We sought the thickness of a hydrogen-capped film with (100) faces at which the electron affinity of Si3Sn (P2/m) reaches 3.838 eV, within 0.020 eV, using r2SCAN calculations in GPAW 26.7.0. Only the settings 5.7, 11.4, 17.1 and 22.8 Å are accessible in the present set of runs.

Starting from 22.8 Å, we obtain 3.924 eV. 11.4 Å was tried next, because the first run, made at the end of the range of settings, gave a value that was too high and left candidates on one side only. It gave 3.846 eV. No further settings were tried, as this value falls within the tolerance. The search thus required two runs.